The biaxial strain in the (10-10) plane is sought at which the density of Al2GaAsP2 (P3m1) comes to 3.185 g/cm³ (tolerance 0.010 g/cm³). Method: PBE in VASP. The calculations can be run at -3, -1.5, 0, +1.5 and +3 % and at no other setting.

The run at 0 % comes out at 3.317 g/cm³. Because stretching a crystal usually lowers its density, a value that is too high calls for +1.5 %. Result: 3.248 g/cm³. A linear estimate puts the target at about +2.9 %, so +3 % is next and gives 3.181 g/cm³. +3 % meets the target with 3.181 g/cm³. Total: three runs.